This search varies the biaxial strain in the (0001) plane for ZnSiN2 (R3m). The target band gap is 1.847 eV, within 0.004 eV. Each run is a calculation with GLLB-SC in GPAW. These calculations start from structures relaxed with another method, PBE. Only the settings -3, -2, -1 and 0 % can be computed.

The first run, at 0 %, gives 1.730 eV. The first run used a setting at one end of the range. Its value was too low. Only settings on one side remain. The next run uses -2 %. It gives 1.837 eV. The step helped, but more is needed. At -3 %, the run gives 1.847 eV. This is within the tolerance. The search ends.